The aim is to find which of 13 crystals of four elements has an effective hole mass of 0.215 mₑ, within 0.050 mₑ. The effective hole mass is calculated with LDA in SIESTA 5.4.2, one candidate at a time. The calculations start from structures that had previously been relaxed with PBEsol. Previous calculations supply the minimum direct gap of all candidates, as shown in the table below.

\begin{tabular}{lrr}
\hline
candidate & structure & minimum direct gap (eV) \\
\hline
Zr2HfSnS8 & I-4 & 1.0 \\
ScAlInN3 & I4mm & 0.8 \\
YScGaN3 & P3m1 & 1.7 \\
Li3TlH8N4 & I-4 & 1.6 \\
ZrGePb2O6 & Amm2 & 2.3 \\
Al2GaBN4 & I-42m & 3.0 \\
Cs2Ge2BrCl5 & Cmmm & 0.5 \\
Rb2CaHfSe4 & C2/m & 0.9 \\
Si2Ge3SnN8 & Pm & 2.3 \\
SrHfAl2O6 & P4/mmm & 2.7 \\
ZrTiPb2O6 & I4mm & 2.5 \\
AlInTeC & R3m & 0.7 \\
AlGaIn4N6 & P3m1 & 0.3 \\
\hline
\end{tabular}

Earlier results for crystals of four elements show that those with a larger minimum direct gap mostly have a larger effective hole mass. This trend guides the choice of the next candidate.

For SrHfAl2O6, the first candidate, the result is 0.800 mₑ.

As the result exceeds the target, we turn to a crystal with a smaller minimum direct gap, namely Li3TlH8N4 (1.6 eV), which yields 2.666 mₑ.

The calculation for Li3TlH8N4 did not follow the rule of thumb, as its result lies further from the target. The minimum direct gap is thus only a rough guide, and the search proceeds. To bring the value down toward the target, we move to a smaller minimum direct gap with AlGaIn4N6, whose minimum direct gap is 0.3 eV. Its result is 0.183 mₑ.

This is the crystal the search was looking for, so no further candidates need to be checked.